**Search of crystals of four elements for a set value of minimum direct gap**

This section records a search among 12 crystals of four elements for one with a minimum direct gap of 5.90 eV, with a tolerance of 0.10 eV. Candidates are calculated one after another with r2SCAN+rVV10 using VASP 6.6.1. Each structure had first been relaxed with r2SCAN+D3(BJ). The search is guided by the mean atomic mass, known for all candidates and given below.

| candidate | structure | mean atomic mass (u) |
|---|---|---|
| AgCNO | Cmcm | 37 |
| BiSb3Te2Se4 | Cm | 115 |
| H3C8N2O2 | P2_1 | 11 |
| GaBiTeSe2 | R3m | 113 |
| BiSbTeSe2 | R3m | 123 |
| W2Mo2Se3S5 | Cm | 80 |
| WMoTeS3 | Pm | 84 |
| LiH3CO3 | Pna2_1 | 9 |
| CdMoTeO6 | P-42_1m | 48 |
| BiAsTeSe2 | R3m | 114 |
| Zn2SiGeSe6 | R3 | 71 |
| Zr2HfTiSe8 | P2/m | 87 |

For crystals of four elements, previous results indicate that the mean atomic mass and the minimum direct gap tend to move in opposite directions, a higher mean atomic mass mostly accompanying a smaller minimum direct gap. The next candidate is chosen with this in mind.

First, H3C8N2O2 is calculated, giving a minimum direct gap of 1.55 eV. Too low, so the search moves to a lower mean atomic mass. LiH3CO3, at 9 u, yields 5.85 eV. The search therefore ends here, after two runs, with this crystal as the answer.